This search looks for the thickness of a film with (001) faces at which the mean nearest-neighbour distance of Sr3SiO (Pnma) hits 2.594 Å to within 0.003 Å, using r2SCAN+D4 as implemented in the unnamed plane-wave code. The setup allows runs at 3.5, 7, 10.6 and 14.1 Å and at nothing in between.

At 14.1 Å the result is 2.641 Å. Because the first run already used an extreme setting and its value was too high, the search can only move in one direction. We tried 7 Å next, which gives 2.595 Å. The result lies within the tolerance, and we stop the search at this point.